**Which of the crystals of space group Pn-3m has the elastic constant C12 we want**

So we have 10 crystals of space group Pn-3m to pick from. Target elastic constant C12: 108.4 GPa, tolerance 3.0 GPa. Calculations are PET-MAD-S 1.6 in UPET 0.3.1, one crystal at a time.

Earlier calculations gave the mean nearest-neighbour distance for every candidate. The table lists them.

```
candidate  mean nearest-neighbour distance (Å)
Hg3As2                                  2.8054
Ag2O                                    2.0629
Cu2O                                    1.8367
Ag2S                                    2.3493
Na2O                                    2.1536
Au2S                                    2.2949
Hg3P2                                   2.7185
Au2O                                    2.0484
Hg3Bi2                                  3.0329
In2O                                    2.1587
```

In crystals of space group Pn-3m, earlier results link the two the other way round. A larger mean nearest-neighbour distance mostly means a lower elastic constant C12. We let that steer the choice. For Ag2O, the elastic constant C12 is 79.7 GPa. That's our starting point. Below target. Next is Cu2O, whose mean nearest-neighbour distance is smaller, at 1.8367 Å. We get 119.0 GPa. Above target. Next is Au2O, whose mean nearest-neighbour distance is larger, at 2.0484 Å. We get 106.5 GPa. This crystal fits. The search ends here.